The question was which of 11 crystals of space group P3m1 has a shear modulus of 14 GPa, within 2 GPa. We calculated the shear modulus for one candidate at a time with SevenNet-0 in SevenNet.

The table below lists the volume per atom of each candidate, taken from earlier calculations.

```
candidate   volume per atom (Å³)
MgZn2CdS4                   22.4
AlGa3In2N6                  12.9
B6Sb5As                     17.6
Mg3Se2S                     25.7
Zn2Cd2SeS3                  23.9
Fe8ReW3                     12.0
Co3Cu4Pt                    12.2
Mn3TeS2                     25.3
Zn2TeS                      24.8
Al6CoPt3                    15.7
TiNb2Co8W                   12.5
```

We used a trend from earlier results for crystals of space group P3m1: those with a larger volume per atom mostly have a lower shear modulus.

First calculated was B6Sb5As, with a shear modulus of 44 GPa. This was too high, so a crystal with a larger volume per atom came next: Mn3TeS2, whose volume per atom is 25.3 Å³. It gave 15 GPa. That matched the target of 14 GPa, and no further crystals were checked.